Locating a crystal of a given formation energy among crystals that contain titanium

Using MACE-MPA-0 in MACE 0.3.16, we calculate the formation energy of 10 crystals that contain titanium one by one until one reaches -1.3642 eV/atom within 0.1000 eV/atom. Earlier calculations give the mean nearest-neighbour distance of each candidate, as the table lists.

| candidate | structure | mean nearest-neighbour distance (Å) |
|---|---|---|
| HfTiSi2 | Pmc2_1 | 2.51 |
| LiLaTi2O6 | P4/mmm | 2.09 |
| TiNbN2 | C2/m | 2.12 |
| Ti2Ta4N3 | C2/m | 2.13 |
| TiSiO4 | P-42_1m | 1.82 |
| HfTiMoC | P6_3mc | 2.32 |
| CdTiO3 | Pnma | 2.04 |
| HfTiWC | R3m | 2.34 |
| Sr2TiSnO6 | P4/mmm | 2.15 |
| Ti3MoN4 | Pmmm | 2.10 |

Earlier work on crystals that contain titanium shows the formation energy mostly rising together with the mean nearest-neighbour distance, so candidates with a larger mean nearest-neighbour distance are expected to have a higher formation energy.

Our first calculation, on HfTiMoC, returns -0.2634 eV/atom. Too high. The next candidate, Ti2Ta4N3, has a smaller mean nearest-neighbour distance (2.13 Å) and yields -1.0756 eV/atom. A linear estimate from the last two results suggests a mean nearest-neighbour distance of about 2.06 Å. Among those left, CdTiO3 is nearest, at 2.04 Å. Its result is -2.3804 eV/atom. A linear estimate from the last two results suggests a mean nearest-neighbour distance of about 2.11 Å. Among those left, Ti3MoN4 is closest with 2.10 Å. Its result is -1.4111 eV/atom. The calculation on Ti3MoN4 gives -1.4111 eV/atom, which meets the target of -1.3642 eV/atom. The search ends after four runs.